We are looking for a crystal among 13 crystals that contain nickel with a formation energy of −0.4510 eV/atom, give or take 0.0100 eV/atom. Each candidate is calculated in turn with PBEsol in GPAW.

The mean atomic mass is already known for every candidate, as listed below.

| candidate | structure | mean atomic mass (u) |
|---|---|---|
| HfNiSi4 | P2/c | 58 |
| CoNiAsP | Pmm2 | 56 |
| TiNi2PdSi4 | Pm | 48 |
| NiRuSi4 | P4/mmm | 45 |
| Ni3Pd | C2/m | 71 |
| CoNiSi2Ge2 | R-3m | 53 |
| HfNi6Si3Ge3 | P-6m2 | 64 |
| CoNiSi4 | I4_1/amd | 38 |
| NiPO3 | R3m | 28 |
| In2NiS4 | spinel | 60 |
| Ta2Co11NiMo2 | Amm2 | 79 |
| Ti5NiSi3Ge3 | Imm2 | 50 |
| CoNiGe4 | R-3m | 68 |

Among crystals that contain nickel, a higher mean atomic mass has mostly gone together with a higher formation energy in earlier results, which helps guide the choice here.

We start with CoNiGe4, which gives −0.2415 eV/atom. That is too high, so we pick a crystal with a lower mean atomic mass next: CoNiAsP, whose mean atomic mass is 56 u. It gives −0.4111 eV/atom. A linear estimate from the last two results points to a mean atomic mass of roughly 53 u. The closest remaining candidate is CoNiSi2Ge2, at 53 u, which gives −0.3736 eV/atom. The result for CoNiSi2Ge2 went the wrong way, so the mean atomic mass alone does not decide it. We continue with the search. To bring the value down, we choose a crystal with a lower mean atomic mass, namely TiNi2PdSi4 (48 u). The result is −0.5089 eV/atom. Drawing a straight line through the last two points, the target should be near a mean atomic mass of 50 u. We take Ti5NiSi3Ge3 (50 u), the nearest one left, and get −0.4441 eV/atom. The result falls inside the tolerance, so this crystal is the one we were after.